This part asks at which pressure the band gap of WMoTe4 (P-6m2) comes to 0.609 eV, with a tolerance of 0.009 eV. To answer this, calculations were run with optB88-vdW in SIESTA 5.4.2. The crystal structures used here had been relaxed beforehand with a different method, rev-vdW-DF2. No settings other than 0, 1, 2, 3 and 4 GPa can be used in the calculations.

The first run, at 2 GPa, gives 0.639 eV. The result lies above the target, but with only one run it is not clear which way to move. A second run at 1 GPa gives 0.695 eV. A linear estimate from the last two runs gives about 2.5 GPa. The next run is therefore made at 3 GPa, the nearest available setting, and gives 0.592 eV. The target of 0.609 eV lies between the results for 2 GPa and 3 GPa, which are neighbouring settings, but neither result is within the tolerance. The closest is 3 GPa, with 0.592 eV. A straight line between the two results reaches the target at about 2.6 GPa.